We want the strain along [111] under uniaxial stress that brings the volume per atom of KCl (CsCl type) to 26.65 Å³, with a tolerance of 0.02 Å³. To find it, we run calculations with rSCAN in VASP 6.6.1 at several settings. For this exercise, a calculation can be done at -2, -1, 0, +1 and +2 %, but not in between or beyond these values.

Run one is at 0 % and yields 26.56 Å³.
With the result too low, we use a piece of physics: stretching a crystal usually gives it more volume. That puts the next setting at +1 %, and the calculation gives 26.65 Å³.
That is within the tolerance of the target, so no further runs are needed.